You wanted to know what strain along [0001] under uniaxial stress brings the band gap of Sc2InN3 (P-3m1) to 1.48 eV, give or take 0.01 eV. I ran r2SCAN+D3(BJ) calculations in the unnamed plane-wave code to find out. These calculations start from structures relaxed earlier with r2SCAN. The set-up only allows runs at -2, -1, 0, +1 and +2 %, so I can't check any intermediate values.

Starting at +1 %, I obtained 1.35 eV. This falls short of the target. With only one point it is unclear in which direction to move, so the next run was at 0 %, which gave 1.41 eV. A straight line through the last two runs reaches the target at about −1.2 %. The nearest available setting is −1 %, which gave 1.46 eV. The change was in the right direction, only too small. The next run, further on at −2 %, gave 1.48 eV. That falls within the tolerance, so no further runs were needed.